Objective: a lattice parameter b of 9.4394 Å ± 0.0020 Å for TaNbS5 (Imma), reached by adjusting the pressure. Method: PBE, run in CP2K 2026.2. The search is confined to 0, 0.5, 1, 1.5 and 2 GPa, since runs are possible at these settings only.

Starting at 0 GPa, the result is 9.4650 Å.
Status: the value is too high. It is known that pressure usually shortens the lattice parameters. Setting 0.5 GPa lies on the side this indicates, and its result is 9.4525 Å.
A straight line through the last two runs reaches the target at about 1.02 GPa. The nearest available setting, 1 GPa, gives 9.4398 Å.
This is within tolerance of the target, and the search ends.